Screening crystals of space group Immm that contain fluorine for a target formation energy

Goal: among 12 crystals of space group Immm that contain fluorine, find one with a formation energy of -1.9417 eV/atom within 0.0400 eV/atom. The formation energy is computed with PBEsol in VASP for one candidate after another.

The table below gives the known mean atomic mass of each candidate.

```
candidate,mean atomic mass (u)
Na4AgBr2F3,42
Mg3ZnF8,24
MgZnCd2F8,39
Cd2HgF6,60
Li3Au2F5,51
CaZnCd2F8,40
CrInF5,37
AlFeF5,25
NaLi2F3,16
Ag3SF2,66
KNaCr2F8,27
NaCr2CuF8,29
```

For crystals of space group Immm that contain fluorine, earlier results link a higher mean atomic mass to a higher formation energy in most cases. That guided which candidate I took.

First run: NaCr2CuF8, giving -2.3370 eV/atom. The value lies below the target, which points to a higher mean atomic mass. The next candidate is CrInF5, with 37 u, and it yields -2.2543 eV/atom. That is too low, so the next candidate should have a higher mean atomic mass. I chose CaZnCd2F8, whose mean atomic mass is 40 u. It gives -2.6071 eV/atom. The rule of thumb fails for CaZnCd2F8, whose result is further from the target. I note that mean atomic mass is not decisive and go on. Since the result is below the target, I picked a crystal with a higher mean atomic mass: Li3Au2F5, at 51 u. It gives -1.9260 eV/atom. The answer is Li3Au2F5, at -1.9260 eV/atom, found in four runs.